Finding a crystal with a chosen minimum direct gap among crystals that contain magnesium

There are 13 crystals that contain magnesium to choose from. The target is a minimum direct gap of 1.907 eV, with a tolerance of 0.100 eV. The candidates are calculated one after another with r2SCAN in VASP. The structures used here come from an earlier relaxation with PBEsol.

The mean atomic mass is already known for every candidate. It is listed in the table below.

| candidate | structure | mean atomic mass (u) |
|---|---|---|
| MgZn6O7 | C2/m | 37.76 |
| Sr2MgB2O6 | C2/m | 28.83 |
| MgZnO2 | P3m1 | 30.42 |
| MgZn2CdTe4 | Cm | 97.23 |
| Mg2ZnCdS4 | C2/m | 44.33 |
| MgS | P6_3mc | 28.18 |
| Mg6SiGe2 | Immm | 35.46 |
| MgAl2GeN4 | I-4 | 25.87 |
| NaLaMg4Bi4 | P2/m | 109.50 |
| MgZnO2 | P4/mmm | 30.42 |
| MgAl2S4 | Pnma | 29.50 |
| Mg5SeS4 | R3m | 32.87 |
| MgCd4Te5 | I-4m2 | 111.19 |

The choice of candidate follows earlier results. For crystals that contain magnesium, the minimum direct gap mostly falls as the mean atomic mass rises.

The first crystal to be calculated is NaLaMg4Bi4. It gives 0.764 eV. The value lies below the target. A crystal with a lower mean atomic mass is therefore next. This is MgZn2CdTe4, at 97.23 u. The result is 1.793 eV. The last result is below the target. So I looked for a lower mean atomic mass. MgZn6O7 has a mean atomic mass of 37.76 u and gives 1.880 eV. The target of 1.907 eV is met within the tolerance. The search over crystals took three runs.